This entry searches for the share of Ti replaced by Hf at which the volume per atom of Ti3MoN2 (Imm2) is 12.853 Å³, allowing 0.100 Å³. r2SCAN calculations in VASP supply the values. The setup allows runs at 0, 33.3, 50, 83.3 and 100 %, with no settings in between or beyond these.

The run at 0 % comes out at 12.471 Å³. The value from the first run, taken at an end of the range, was too low. The settings left to try all lie on the same side of it. Of these, 50 % is next, with a result of 13.650 Å³. Between 0 % and 50 % the value passes the target, so 33.3 % is next. It gives 13.105 Å³. The search ends without a match. The target of 12.853 Å³ lies between the results of 0 % and 33.3 %, which are neighbours among the available settings, yet both fall outside the tolerance. 33.3 % comes closest, at 13.105 Å³. Interpolating linearly between the two gives about 20 % for the target.